Using PBEsol in VASP 6.6.1, we look for the share of As replaced by P at which ScAs (rock salt) has a bulk modulus of 98.1 GPa, give or take 0.6 GPa. We can only run the calculation at 0, 25, 50, 75 and 100 %.

We start at 0 %, which gives 92.9 GPa.

A first run at the outermost setting gave a value that was too low. The only way to go from there is toward the other end, so we tried 50 % next and got 98.1 GPa. We have our answer: 50 %, with a result of 98.1 GPa. That took two runs.